The aim is to identify, among 13 crystals of space group I-4, one whose minimum optical phonon frequency equals 91.2 cm⁻¹ within 5.0 cm⁻¹. Each candidate is calculated separately in the unnamed plane-wave code using r2SCAN.

The volume per atom of each candidate is known from earlier calculations and is listed below.

```
candidate,volume per atom (Å³)
SnSiO4,17.795
ZnCdSi2As4,22.697
In2CuAgTe4,32.143
AlGaSe5,25.283
BeTeO4,14.821
LaYV2O8,12.624
Al4GaSb5,29.349
Si4SnC5,11.279
GeSn5N8,14.252
GaCuHg2Te4,31.107
Zn4BeSe5,21.497
Be2GeSnAs4,21.012
Al2CuAgTe4,29.009
```

Previous results for crystals of space group I-4 suggest that the minimum optical phonon frequency is mostly lower when the volume per atom is larger, and the candidates are chosen accordingly.

The first candidate is SnSiO4, whose minimum optical phonon frequency comes out as 121.2 cm⁻¹. With the value too high, Zn4BeSe5 is chosen next for its larger volume per atom of 21.497 Å³. The calculation returns 83.0 cm⁻¹. A linear estimate from the two most recent results places the target near a volume per atom of 20.702 Å³. The closest remaining candidate is Be2GeSnAs4 (21.012 Å³), which yields 92.6 cm⁻¹. This is close enough to the target of 91.2 cm⁻¹, and the search concludes with this crystal after three runs.